The biaxial strain in the (0001) plane at which Ge2Sn2Se3S (R-3m) reaches the wanted mean nearest-neighbour distance

The question was at which biaxial strain in the (0001) plane the mean nearest-neighbour distance of Ge2Sn2Se3S (R-3m) reaches 2.820 Å, to within 0.001 Å. I've tried to answer it with LDA calculations in VASP. The set-up only allows runs at 0, +0.8, +1.6 and +2.4 %, so I can't check any intermediate values.

Starting at 0 %, I obtained 2.803 Å.

So far the value had come out too low. As stretching a crystal usually moves its atoms apart, the sensible next step was +1.6 %, and that run gave 2.820 Å.

That falls within the tolerance, so no further runs were needed.